Which of the crystals of space group Pmmm has the wanted Fermi velocity?

Exercise: which of 14 crystals of space group Pmmm has a Fermi velocity of 3.723 ×10⁵ m/s, within 0.100 ×10⁵ m/s? The Fermi velocity is calculated with r2SCAN in GPAW 26.7.0, one candidate at a time. Structure relaxation was done earlier, with PBEsol. Each candidate comes with a known mean atomic mass, shown in the table.

```
candidate	mean atomic mass (u)
TiTaAl2	70.70
Ti2HgSn	103.76
V2SiGe	50.65
FeCoNiPt	92.14
ScVAl2	37.47
ZrNbSi2	60.08
Fe2NiPt	91.37
TaNbW2	160.38
Ti2AlGa	48.11
V2GePb	95.43
ScZrGa2	68.91
TaW2Mo	161.15
Ta2AlGa	114.65
TiAl2W	71.42
```

To choose, we look at earlier results for crystals of space group Pmmm. There, a higher Fermi velocity mostly goes with a higher mean atomic mass.

Start with Fe2NiPt. Its Fermi velocity is 4.882 ×10⁵ m/s. This is too high. So we pick a crystal with a lower mean atomic mass: ZrNbSi2, with 60.08 u. It gives 5.588 ×10⁵ m/s. For ZrNbSi2 the value moved the wrong way. The rule of thumb fails here. The mean atomic mass alone does not decide the result. We continue. We are too high. A crystal with a lower mean atomic mass should help. ScVAl2 has 37.47 u and gives 3.003 ×10⁵ m/s. The last two results define a straight line. On it, the target falls at a mean atomic mass of about 43.77 u. Ti2AlGa comes closest, with 48.11 u, and gives 3.663 ×10⁵ m/s. This crystal is the one we were looking for.